### Films that contain barium: picking a crystal with the desired band gap

The task is to find, among 9 films that contain barium, one whose band gap is 1.04 eV within 0.09 eV. The band gap comes from r2SCAN+D3(BJ) calculations in the unnamed code, run for one candidate at a time. For each candidate, the mean nearest-neighbour distance from earlier calculations is as follows.

```
candidate	crystal structure	film	mean nearest-neighbour distance (Å)
BaAgBi(11-20)	P6_3/mmc	9.8 Å	3.0133
BaSe2(010)	C2/c	12.0 Å	2.6857
Ba3MoO6(010)	C2/m	6.0 Å	2.1088
BaMo3Te3(0001)	P6_3/m	11.4 Å	2.8090
BaCdPF(100)	P4/nmm	6.6 Å	2.5490
Ba2HfSe4(100)	I4/mmm	12.8 Å	2.7711
BaTiS4(001)	C2/c	5.6 Å	2.3069
BaCu2As2(100)	I4/mmm	8.4 Å	2.5726
BaBiClO2(100)	Cmcm	8.7 Å	2.4205
```

In earlier results for films that contain barium, the mean nearest-neighbour distance and the band gap mostly move in opposite directions. A larger mean nearest-neighbour distance therefore points to a smaller band gap, and that guides the choice. Starting with Ba3MoO6(010), the calculated band gap is 2.92 eV. The last result lies above the target. Going to a larger mean nearest-neighbour distance, the choice is BaCu2As2(100) with 2.5726 Å, giving 0.00 eV. The straight line through the two most recent results crosses the target at a mean nearest-neighbour distance of about 2.4074 Å. BaBiClO2(100), at 2.4205 Å, is the closest candidate left and gives 2.13 eV. Linearly, the last two results point to a mean nearest-neighbour distance near 2.4983 Å. The next candidate is BaCdPF(100), whose mean nearest-neighbour distance of 2.5490 Å is nearest, and it gives 1.01 eV. The value is acceptably close to 1.04 eV, which makes this crystal the answer.